**Screening of bismuth-doped crystals for a specified substitution energy**

To determine which of 13 bismuth-doped crystals has a substitution energy of 0.84 eV (tolerance 0.20 eV), successive HSE06 calculations were performed in the unnamed code, one candidate at a time.

Prior calculations have established the change in volume per atom of all the candidates, and we summarise them as follows.

```
candidate  crystal structure                      defect  change in volume (%)
Ti                    P6/mmm  Bi-doped, cell of 36 atoms                  1.39
ZnTe                wurtzite  Bi-doped, cell of 36 atoms                  2.65
MgTe                     R3m  Bi-doped, cell of 42 atoms                  0.63
Sr2SnO4                 Cmce  Bi-doped, cell of 28 atoms                  4.01
CdO                rock salt  Bi-doped, cell of 32 atoms                  2.69
Cu3SbS4                I-42m  Bi-doped, cell of 32 atoms                  0.93
Ti2AlN              P6_3/mmc  Bi-doped, cell of 32 atoms                  4.19
NiSi                   P2_13  Bi-doped, cell of 32 atoms                  7.21
MgO2                    Pa-3  Bi-doped, cell of 48 atoms                  3.98
CaRu4Sn6               I-42m  Bi-doped, cell of 33 atoms                  0.49
In2Ge2O7                C2/m  Bi-doped, cell of 33 atoms                  2.45
ZrSiO4              I4_1/amd  Bi-doped, cell of 48 atoms                  3.66
Ga2TeSe2              I4_1md  Bi-doped, cell of 30 atoms                  0.12
```

The selection relied on a trend seen in earlier results for bismuth-doped crystals, in which a larger change in volume per atom usually accompanies a higher substitution energy.

We began with Bi-doped ZnTe, for which the substitution energy was calculated to be 3.02 eV. Since the value was too high, Bi-doped Cu3SbS4 was calculated next, its change in volume per atom of 0.93 % being smaller. The result was 0.76 eV. This crystal thus satisfies the target of 0.84 eV and concludes the search.